The question here is at which biaxial strain in the (11-20) plane the band gap of GaInO3 (R3c) reaches 1.746 eV, within 0.010 eV. We answer it with LDA calculations in Quantum ESPRESSO. All geometries were relaxed with r2SCAN beforehand. Only a fixed set of settings is available for runs, namely -1.6, -0.8, 0, +0.8 and +1.6 %.

The first run, at 0 %, gives 1.688 eV. That falls short of the target. To see which way to go we need a second run, at +1.6 %, and it gives 1.540 eV.

From a straight line through the last two points, the target should be at roughly -0.63 %. At -0.8 %, the nearest setting, we get 1.745 eV. The target of 1.746 eV is met within the tolerance, and the search ends here.